The aim is to find the strain along [100] under uniaxial stress at which the mean nearest-neighbour distance of CaZn2Cu3 (Cmmm) reaches 2.5948 Å, within 0.0006 Å. Calculations with r2SCAN in VASP 6.6.1 are used to answer this. Runs can be performed at -3, -1.5, 0, +1.5 and +3 %, and at no settings in between.

We start at 0 %, where the calculation yields 2.5917 Å. To learn which way the value moves, a second run is made at +3 %, since the result so far is too low. This run gives 2.5790 Å. Since the change was in the wrong direction, the next calculation goes to the other side, to −1.5 %, and gives 2.5929 Å. Since the change was in the right direction but too small, the next calculation goes further, to −3 %, and gives 2.5945 Å. This is within the tolerance of the target, so the search ends here.